Among 13 crystals that contain fluorine, the search is for a crystal with a band gap of 5.6 eV, within 0.3 eV, and the candidates are taken one by one and calculated with LDA using VASP 6.6.1. The geometries were not relaxed anew here, but taken from an earlier relaxation with PBE.

Already known for each candidate is the mean atomic mass, which the following table lists.

| candidate | structure | mean atomic mass (u) |
|---|---|---|
| VNiF | R3m | 42.9 |
| Pb2PF | R-3m | 116.1 |
| CrCuF4 | Cmmm | 31.9 |
| Hf2SeSF4 | P4/mmm | 68.0 |
| Cs2SnF6 | P-3m1 | 55.4 |
| Ca3PbF8 | P4/mmm | 40.0 |
| Ba3CaF8 | Pm-3m | 50.3 |
| YSc2F9 | P-3m1 | 29.2 |
| Ag2BrF | R-3m | 78.7 |
| RbK3F4 | Cmmm | 34.8 |
| RbNa3F4 | Cmmm | 28.8 |
| Na3Ag2F5 | Immm | 38.0 |
| LiF | rock salt | 13.0 |

Earlier results for crystals that contain fluorine show that those with a higher mean atomic mass mostly have a smaller band gap, and this trend guides the choice of candidates.

1. For the first candidate, Pb2PF, the result is 0.0 eV.
2. The result lies below the target, so the next candidate should have a lower mean atomic mass. This is Hf2SeSF4, whose mean atomic mass is 68.0 u, and it yields 1.1 eV.
3. The result is too low, so a candidate with a lower mean atomic mass is needed, and YSc2F9, at 29.2 u, gives 6.3 eV.
4. A straight line through the last two results puts the target at a mean atomic mass of about 34.4 u. Among the remaining candidates, RbK3F4 comes nearest, with 34.8 u, and it gives 5.4 eV.

It follows that this is the crystal being looked for, found after four runs.